**Finding the strain along [001] under uniaxial stress at which Y2AlGa2InN6 (P1) reaches the wanted transverse strain**

At what strain along [001] under uniaxial stress does the transverse strain of Y2AlGa2InN6 (P1) come to 0.54 %, within 0.05 %? The runs below, done with PET-OMAD-S in UPET, answer this. I should say that runs are possible at -1.5, -0.75, +0.75 and +1.5 % and at nothing in between.

I started at +0.75 %, which gave -0.27 %. The value so far is too low. Since a crystal that is stretched in one direction usually shrinks across it, the next setting belongs on the side that corrects this, so I tried -0.75 %, which gives 0.27 %. The linear estimate from the two latest runs is about -1.50 %. At -1.5 %, the nearest setting available, the result was 0.55 %. This result is close enough to 0.54 %, so no further runs are needed. The search took three runs in total.

For reference, this is the full list of runs, in the same order as they were carried out.

| strain (%) | transverse strain (%) |
|---|---|
| 0.75 | -0.27 |
| -0.75 | 0.27 |
| -1.5 | 0.55 |